At what biaxial strain in the (001) plane does MnAlRu2 (Heusler) have a volume per atom of 12.699 Å³, within 0.020 Å³? This is determined by calculation, using PBEsol in VASP 6.6.1. Calculations can only be run at the following settings: -3, -2, -1 and 0 %.

The first run, at 0 %, gives 12.845 Å³. With the current result too high, the search moves to -2 %, because stretching a crystal usually gives it more volume. The new value is 12.572 Å³. Drawing a straight line through the two most recent results puts the target near -1.1 %. At -1 %, the closest available setting, the result is 12.704 Å³. The target is met at -1 %, with 12.704 Å³. The search took three runs.

A complete record of the runs, in order of execution, is given in the table below.

| strain (%) | volume per atom (Å³) |
|---|---|
| 0 | 12.845 |
| -2 | 12.572 |
| -1 | 12.704 |